Target maximum zone-centre phonon frequency without LO shift of RuSi (CsCl type): scan over shear strain between [001] and [110]

Calculations with PBEsol in VASP 6.6.1 were run for RuSi (CsCl type) to find the shear strain between [001] and [110] giving a maximum zone-centre phonon frequency without LO shift of 269.29 cm⁻¹, within 2.00 cm⁻¹. Only the settings 0, +1.2, +2.4 and +3.6 % were accessible to the calculations.

We started at +1.2 %, which gave 253.97 cm⁻¹.

The value was below the target. Since a single run gave no direction, we tried +2.4 % next, which gave 269.80 cm⁻¹. That result was close enough to 269.29 cm⁻¹, so the search stopped after two runs.